This search looks for the share of In replaced by Ga at which InP (zinc blende) has an effective electron mass of 0.067 mₑ, within 0.006 mₑ. Each run uses WC in SIESTA 5.4.2. The crystal structures were relaxed with PBEsol before these calculations. Runs are available only at 0, 25, 50, 75 and 100 %.

The first run, at 100 %, gives 0.303 mₑ.
The starting setting was the most extreme one available. Its value exceeded the target. Settings on the far side do not exist, so the search moved the other way. With 75 %, the value is 0.132 mₑ.
The last step went the right way but not far enough. The next run is at 50 %. It gives 0.088 mₑ.
The step went the right way. It did not reach the target, so 25 % is next. It gives 0.070 mₑ.
This is within the tolerance of the target, so the search stops.